The target is a band gap of 0.86 eV, within 0.10 eV. There are 11 crystals of space group P2 to choose from. Candidates are calculated one by one, using PBEsol in VASP. We start from known values. Earlier calculations give the volume per atom of all candidates, listed here.

```
candidate,volume per atom (Å³)
ZrTiVSi6,14.22
Sr2Al5Ga3,21.16
SiGeSnPbO8,10.54
ZrHfWMoO8,13.31
ZnPb5SeS5,25.62
In7Cu2Ag2Au,19.98
ZrHfSiGeO8,10.00
TiTaNbSi6,14.18
Si3SnO8,8.72
ScCuW2O8,11.30
ScTa2AlO8,10.83
```

For crystals of space group P2, earlier results link two properties. When the volume per atom is larger, the band gap is mostly smaller. The search follows this trend.

1. First comes Si3SnO8. Its result is 3.71 eV.
2. The result is above the target. A crystal with a larger volume per atom is needed. Sr2Al5Ga3 has a volume per atom of 21.16 Å³, and it gives 0.00 eV.
3. Use a straight line through the two latest results. It suggests a volume per atom of about 18.28 Å³. The nearest candidate left is In7Cu2Ag2Au, at 19.98 Å³. It gives 0.00 eV.
4. That is too low. So the next crystal should have a smaller volume per atom. The choice is TiTaNbSi6, with a volume per atom of 14.18 Å³. It gives 0.00 eV.
5. The value is too low. The next crystal, ScCuW2O8, has a smaller volume per atom: 11.30 Å³. It gives 0.89 eV.

This is the crystal we were looking for.